We ask which of 10 crystals of space group P2_1/c that contain oxygen has a density of 9.857 g/cm³, within 0.100 g/cm³. We compute the density for one candidate at a time with PBE in SIESTA. The mean atomic mass is already known for every candidate, as listed below.

```
candidate  mean atomic mass (u)
Sr2ZrHfO6                 54.09
HfO2                      70.16
BaPO3                     43.26
HfSiO4                    45.10
GeSnO4                    42.56
YNbO4                     40.97
KAgO2                     44.74
PbS2O5                    43.91
SnSiO4                    35.13
KAuO2                     67.02
```

In earlier results for crystals of space group P2_1/c that contain oxygen, a higher mean atomic mass usually accompanies a higher density. Candidates are chosen with this in mind. We start with KAuO2, which gives 6.763 g/cm³. This falls short of the target. The next candidate has a higher mean atomic mass. We choose HfO2, with 70.16 u, which yields 9.881 g/cm³. The target, 9.857 g/cm³, is thus met by this crystal. In total the search took two runs.